In this section, the strain along [100] under uniaxial stress was sought at which the effective hole mass of WMo3O12 (Pm) reached 1.74 mₑ to within 0.01 mₑ. The runs were made with vdW-DF-cx in SIESTA. The atomic positions and cells had been relaxed with rVV10 before the present calculations were made. Calculations could be performed at -1.5, -0.75, 0, +0.75 and +1.5 %, and at these settings alone.

A first run was made at 0 %. It gave 1.72 mₑ.

As the result lay below the target and the direction was not yet known, a second run was made at +1.5 %. This gave 1.78 mₑ.

A straight line through the last two runs reached the target at about +0.50 %. The nearest available setting was +0.75 %, which gave 1.75 mₑ.

The result was therefore close enough to the target of 1.74 mₑ, and no further runs were made.